In this example, runs with r2SCAN (shifted to the HSE06 gap) in VASP are made at different settings of share of Al replaced by Ga until the onset of strong absorption of Al4C3 (R-3m) lies within 0.04 eV of 3.28 eV. Runs can be carried out at 0, 25, 62.5, 87.5 and 100 %, and at no other setting.

The first run, at 100 %, gives 3.17 eV.

Since the first run sat at the end of the available range and fell short of the target, the remaining candidates all lie on one side. 87.5 % is taken next and yields 3.27 eV.

This agrees with the target of 3.28 eV to within the tolerance, which ends the search after two runs.